## Finding the pressure at which Al (fcc) reaches a target density

Question: at which pressure does the density of Al (fcc) reach 3.26 g/cm³, within 0.04 g/cm³? Calculations with PBE in the unnamed plane-wave code answer it. Runs are possible only at -2, -1, 0, 0.9, 2.1, 4.5, 9, 15, 22.5 and 30 GPa.

We start at 0 GPa and get 2.72 g/cm³.

The current result is too low. It is known that pressure raises the density. This points to 0.9 GPa, which gives 2.75 g/cm³.

By a straight line through the two latest runs, the target falls at about 16.20 GPa. The closest setting, 15 GPa, yields 3.13 g/cm³.

The linear estimate from the last two runs is about 19.82 GPa. We run at 22.5 GPa, the closest available setting, and get 3.28 g/cm³.

The value falls within the tolerance. No further run is needed.